In this exercise we look among 14 crystals of two elements for one with a minimum direct gap of 5.139 eV, within 0.200 eV. The minimum direct gap is calculated for one candidate at a time with r2SCAN in GPAW 26.7.0. Before these calculations, all structures were relaxed with a different method, PBE+D3(BJ). We can use the mean atomic mass, which is already known for all candidates, and which the table below lists.

```
candidate	structure	mean atomic mass (u)
MoSe2	P6_3/mmc	84.63
Sb2S3	R-3m	67.94
SF4	P2_12_12_1	21.61
BaI2	P-62m	130.38
GaTe	P-6m2	98.66
SeF4	P2_12_12_1	30.99
ZrO2	CdI2 type	41.07
BaI2	Pnma	130.38
TeF4	P2_12_12_1	40.72
InSe	P6_3/mmc	96.90
SiSe2	Ibam	62.01
GaSe	P-6m2	74.35
MgI2	P6_3mc	92.70
MoS2	P6_3/mmc	53.36
```

Among crystals of two elements, earlier results show that the minimum direct gap is mostly smaller when the mean atomic mass is higher, which gives us a sensible order in which to test the candidates.

The first candidate is MgI2, and the calculation gives 4.469 eV. That falls short of the target, so we move to GaSe, which has a lower mean atomic mass of 74.35 u. The calculation gives 1.291 eV. The result for GaSe moved away from the target, against the rule of thumb, so the mean atomic mass is not all that counts. We continue the search. Since we are below the target, the next candidate should have a lower mean atomic mass. We choose SF4, whose mean atomic mass is 21.61 u, and get 5.079 eV. At 5.079 eV, the result for SF4 meets the target of 5.139 eV, and the search is complete after three runs.